## Adjustment of biaxial strain in the (0001) plane to reach a prescribed density for YHSe (P-6m2)

For YHSe (P-6m2), the biaxial strain in the (0001) plane giving a density of 5.35 g/cm³ within 0.01 g/cm³ is located with revPBE calculations in SIESTA 5.4.2. The settings available for runs are limited to 0, +0.5, +1 and +1.5 %.

The calculation at 0 % yields 5.44 g/cm³. It is known that stretching a crystal usually lowers its density. With the current value too high, +0.5 % was therefore chosen next, and 5.40 g/cm³ was obtained. A linear estimate from the last two runs puts the target near +1.13 %. At +1 %, the closest setting available, 5.35 g/cm³ is obtained. This result lies within the tolerance of the target value, so no further runs were made.

For reference, the runs are tabulated below in the order of execution.

| strain (%) | density (g/cm³) |
|---|---|
| 0 | 5.44 |
| 0.5 | 5.40 |
| 1 | 5.35 |